Screening of crystals that contain indium by minimum optical phonon frequency

Among 12 crystals that contain indium, the one with a minimum optical phonon frequency of 57 cm⁻¹, within 4 cm⁻¹, is sought. The minimum optical phonon frequency is calculated with PBE in Quantum ESPRESSO for one candidate at a time. The following table lists the bulk modulus of every candidate, as known from earlier calculations.

```
candidate,structure,bulk modulus (GPa)
Al2InP2N,P3m1,85.73
Al2GaInO6,R3,195.52
InAgO2,R-3m,109.25
GaInN2,P-4m2,146.40
GaIn2Sb3,I-4m2,39.23
ScAlIn2N4,P3m1,138.59
AlGaInSb3,P3m1,43.11
ZnAlInS4,R3m,73.95
GaIn2Sb2P,Imm2,44.70
Al2InAsP2,P3m1,68.69
ScIn3,Cu3Au type,55.67
CaLiInF6,P-31c,55.17
```

Among crystals that contain indium, earlier results show that the minimum optical phonon frequency is mostly higher where the bulk modulus is higher. The candidates are chosen with this in mind.

The calculation of Al2GaInO6 is carried out first and gives 150 cm⁻¹. This result is above the target, so a crystal with a lower bulk modulus is taken next: ZnAlInS4, whose bulk modulus is 73.95 GPa. It gives 57 cm⁻¹. This crystal is therefore accepted as the one looked for, and the search is concluded.